Search among crystals that contain silver for a set maximum zone-centre phonon frequency without LO shift

Task: find which of 11 crystals that contain silver has a maximum zone-centre phonon frequency without LO shift of 239 cm⁻¹, within 20 cm⁻¹. The maximum zone-centre phonon frequency without LO shift is calculated for one candidate at a time, with LDA in SIESTA. Mean nearest-neighbour distance for each candidate, known from earlier calculations:

```
candidate	mean nearest-neighbour distance (Å)
YAgO2 (R-3m)	2.0822
Cu2Ag (cubic Laves)	2.5264
AgF (CsCl type)	2.5245
YInAg2 (Heusler)	2.9476
Sc2CuAg (P4mm)	2.7324
CoAg (WC type)	2.6492
KAg2Cl3 (Immm)	2.6787
Al3AgAs2Se2 (P-4m2)	2.4512
Ag2O (Pn-3m)	2.0170
ZrZnAg2 (Heusler)	2.7784
Ag2ICl (P3m1)	2.5823
```

For crystals that contain silver, earlier results show a trend: those with a larger mean nearest-neighbour distance mostly have a lower maximum zone-centre phonon frequency without LO shift. The search uses this.

Run 1 is KAg2Cl3. The maximum zone-centre phonon frequency without LO shift comes out at 264 cm⁻¹. Too high. We choose Sc2CuAg, with a larger mean nearest-neighbour distance of 2.7324 Å. It gives 237 cm⁻¹. The target was 239 cm⁻¹. This crystal meets it, so the search stops.